Search over pressure for a chosen lattice parameter a of ZrTiPb2O6 (P4/mmm)

The question is which pressure brings the lattice parameter a of ZrTiPb2O6 (P4/mmm) to 4.0295 Å, within 0.0040 Å. Each run uses r2SCAN in VASP. Runs can be made at 0, 3, 6, 9 and 12 GPa and at no other settings.

A first calculation at 0 GPa yields 4.0725 Å.

The current value is too high. As pressure usually shortens the lattice parameters, the search steps to 3 GPa and obtains 4.0501 Å.

A linear estimate from the last two runs puts the target near 5.8 GPa. The closest setting, 6 GPa, yields 4.0293 Å.

The result lies within tolerance, and the search is complete after three runs.